# Screening crystals that contain scandium for a set maximum zone-centre phonon frequency without LO shift

The task is to find, among 9 crystals that contain scandium, a crystal with a maximum zone-centre phonon frequency without LO shift of 705.59 cm⁻¹ give or take 20.00 cm⁻¹. We work through the candidates one by one, using PET-MAD-S 1.6 in UPET 0.3.1. We already know the mean atomic mass of all candidates, as the following table shows.

| candidate | structure | mean atomic mass (u) |
|---|---|---|
| NaScBi2Sb2 | Amm2 | 122 |
| ScP2S4Br | P4/mmm | 39 |
| ScH2F | P4/mmm | 16 |
| Na3ScBr4F2 | I4/mmm | 47 |
| LaSc4Al2N7 | I4mm | 34 |
| Sc3InN4 | P4/mmm | 38 |
| ScZrN2 | R-3m | 41 |
| ScTlGe | half-Heusler | 107 |
| Sc3AgN | Pm-3m | 51 |

We can use what earlier results tell us about crystals that contain scandium. In these, the ones with a higher mean atomic mass mostly have a lower maximum zone-centre phonon frequency without LO shift, and this steers the search.

Starting with ScP2S4Br, we find a maximum zone-centre phonon frequency without LO shift of 331.72 cm⁻¹. Too low. The next candidate should have a lower mean atomic mass, so we pick ScH2F, with 16 u, and get 1395.98 cm⁻¹. A linear estimate from the last two results suggests a mean atomic mass of roughly 31 u. LaSc4Al2N7, with 34 u, is the nearest candidate left, and its result is 774.93 cm⁻¹. From a straight line through the previous two results, the target should sit at a mean atomic mass near 36 u. The best match left is Sc3InN4, whose mean atomic mass is 38 u, and it gives 623.28 cm⁻¹. Here the search stops. If we follow the rule that guided it and take the results so far into account, the wanted crystal should have a mean atomic mass no lower than 34 u and no higher than 38 u. No untried candidate lies in that interval. Our closest result was for LaSc4Al2N7, which gave 774.93 cm⁻¹.